The question here is at which biaxial strain in the (100) plane the strain normal to the plane of Mg6ZnO7 (C2/m) reaches 0.25 %, within 0.05 %. Calculations with PBEsol in VASP 6.6.1 answer it. One thing to be aware of is that the setting cannot be varied freely. Runs are possible at -1, -0.5, +0.5 and +1 % and at no other values.

Starting at +0.5 %, the value is -0.23 %.

The current result is too low, and a crystal that is stretched in a plane usually gets thinner across it. Putting those two together, the next setting to try was -0.5 %. It gave 0.23 %.

That is within the tolerance, so the search stops here.